### Search over biaxial strain in the (001) plane for a target density of SrHfO3 (Imma)

A search was made for the biaxial strain in the (001) plane that brought the density of SrHfO3 (Imma) to 7.47 g/cm³, within 0.03 g/cm³, using calculations with PET-MAD-S 1.6 in UPET. No settings other than -3, -1.5, 0, +1.5 and +3 % could be used for the runs.

The initial setting was +3 %, for which 7.34 g/cm³ was obtained. The current value was too low, and because stretching a crystal usually lowers its density, the search turned to the side this implied. At +1.5 % the result was 7.48 g/cm³. This met the target of 7.47 g/cm³ within the tolerance, and no further runs were made. Interpolation between the runs indicated that exactly 7.47 g/cm³ would be reached at about +1.61 %.